Here's the question: at which strain along [001] under uniaxial stress does the mean nearest-neighbour distance of TaSnSe4 (P2/m) reach 2.6109 Å, to within 0.0007 Å? We answer it with LDA calculations in SIESTA. Our options for the calculation are 0, +1.5, +3 and +4.5 %. Any answer has to be one of these.

Our first run is at 0 %, and it returns 2.6062 Å.

So far the result is too low. We know that stretching a crystal usually moves its atoms apart. That points us to +3 %, which comes out at 2.6132 Å.

Put a straight line through the last two results and it crosses the target around +2.0 %. The closest setting on offer is +1.5 %, which gives 2.6096 Å.

So the search ends without a hit. +1.5 % and +3 % are neighbours, and 2.6109 Å falls between their results, but neither is within the tolerance. The closer one is +1.5 %, at 2.6096 Å. A straight line between the two reaches 2.6109 Å at about +2.0 %.

To keep track, the table below lists every run in the order we made them.

| strain (%) | mean nearest-neighbour distance (Å) |
|---|---|
| 0 | 2.6062 |
| 3 | 2.6132 |
| 1.5 | 2.6096 |